## Selection from crystals that contain tin by minimum direct gap

Which of 12 crystals that contain tin has a minimum direct gap of 0.4 eV, within 0.1 eV, is examined here with PBE+D3 in CP2K 2026.2, the minimum direct gap being calculated for one candidate at a time. The calculations were carried out on structures that had already been relaxed with PBEsol. Each candidate's mean atomic mass, already known, is given in the table below.

| candidate | mean atomic mass (u) |
|---|---|
| SnSiO4 (C222_1) | 35.1 |
| SnSe2 (Fd-3m) | 92.2 |
| SiGe2SnO8 (Pm) | 35.0 |
| Mg2SiSnN4 (I-4) | 31.4 |
| SiGeSn2O8 (Pmmm) | 38.8 |
| BaGe3SnO9 (P-6c2) | 44.1 |
| SnS2 (Fd-3m) | 60.9 |
| Cd2SnO4 (Pbam) | 58.2 |
| Si3SnO8 (Immm) | 27.6 |
| CsRbSn2Pb2O7 (P3) | 75.6 |
| Zn4Si2GeSnN8 (P1) | 38.8 |
| BaSnO3 (Imma) | 60.8 |

Among crystals that contain tin, a higher mean atomic mass has been found in earlier results to go mostly with a smaller minimum direct gap, and the selection was guided accordingly.

A value of 3.0 eV is found for the first candidate, BaGe3SnO9.

This result is too high, so a crystal with a higher mean atomic mass is taken next: SnSe2, with a mean atomic mass of 92.2 u. It gives 0.4 eV.

This crystal meets the target within the tolerance and is thus the one being looked for.